### Which of the crystals of space group I4/mmm that contain iodine has the wanted formation energy?

Among 11 crystals of space group I4/mmm that contain iodine, I look for one with a formation energy of -0.525 eV/atom, allowing 0.050 eV/atom either way. Each candidate is calculated separately with PBE in VASP.

From earlier calculations I already know the volume per atom of each candidate:

| candidate | volume per atom (Å³) |
|---|---|
| Cs2HgPdI6 | 44.9 |
| Li2PdI6 | 36.3 |
| Na4AsI | 32.3 |
| Li4AgI5 | 27.9 |
| K4AsI | 45.7 |
| Na3ScI4F2 | 44.7 |
| Cd4CI4 | 26.8 |
| CsAuI3 | 44.8 |
| CsK3I2Br2 | 46.7 |
| Li4AsI | 22.7 |
| Cs2SnI4Cl2 | 44.7 |

I choose the next candidate using a trend from earlier results: in crystals of space group I4/mmm that contain iodine, a larger volume per atom mostly comes with a lower formation energy.

I start with Cs2HgPdI6, whose formation energy comes out as -0.912 eV/atom. To bring the value up, I go to a crystal with a smaller volume per atom: Li2PdI6 (36.3 Å³). It gives -0.521 eV/atom. This is the crystal I was looking for, so the search ends here.